At which pressure does the lattice parameter b of H4C8N (P-1) come to 8.0551 Å, within 0.0200 Å? Calculations with rVV10 in the unnamed code are used to answer this. Calculations are available only at the following settings: 0, 1, 2 and 3 GPa.

The first run, at 1 GPa, gives 8.1346 Å.

The next run uses 3 GPa and gives 7.9791 Å. This choice follows from the value so far being too high, since pressure usually shortens the lattice parameters.

A linear estimate from the last two runs puts the target at about 2.0 GPa. The closest setting available is 2 GPa, and it gives 8.0466 Å.

As this falls within the tolerance, the search is complete.